**Finding a target basal-plane lattice thermal conductivity at 300 K among crystals of three elements**

The question here was which of the 8 crystals of three elements reaches a basal-plane lattice thermal conductivity at 300 K of 35.3 W/(m K) to within 1.0 W/(m K). I used PET-OMat-S in UPET and calculated the candidates one after the other. Earlier calculations give the Debye temperature for every candidate. I list them below.

<table>
<tr><th>candidate</th><th>structure</th><th>elastic Debye temperature (K)</th></tr>
<tr><td>In2BP3</td><td>I-4m2</td><td>353.67</td></tr>
<tr><td>Al2InP3</td><td>P3m1</td><td>415.05</td></tr>
<tr><td>AlGa2Sb3</td><td>I-4m2</td><td>262.10</td></tr>
<tr><td>AlBO3</td><td>R-3c</td><td>983.47</td></tr>
<tr><td>AlIn2N3</td><td>I-4m2</td><td>472.40</td></tr>
<tr><td>Al6SbP5</td><td>P3m1</td><td>451.41</td></tr>
<tr><td>Al2TeSe4</td><td>I4/m</td><td>234.87</td></tr>
<tr><td>LiIrS2</td><td>P-3m1</td><td>314.00</td></tr>
</table>

My choice was guided by a trend in earlier results for crystals of three elements: those with a higher Debye temperature mostly also have a higher basal-plane lattice thermal conductivity at 300 K.

My first calculation was for AlIn2N3, with a result of 75.2 W/(m K).

The value was too high. I therefore picked Al2TeSe4, with a lower Debye temperature of 234.87 K, and got 3.9 W/(m K).

From a linear estimate based on the last two results, the target should lie near a Debye temperature of 339.48 K. The closest remaining candidate was In2BP3, at 353.67 K, which gave 10.8 W/(m K).

This was too low, so I chose a crystal with a higher Debye temperature next: Al6SbP5, whose Debye temperature is 451.41 K. It gave 35.5 W/(m K).

This crystal is the one I was looking for, so the search ended there.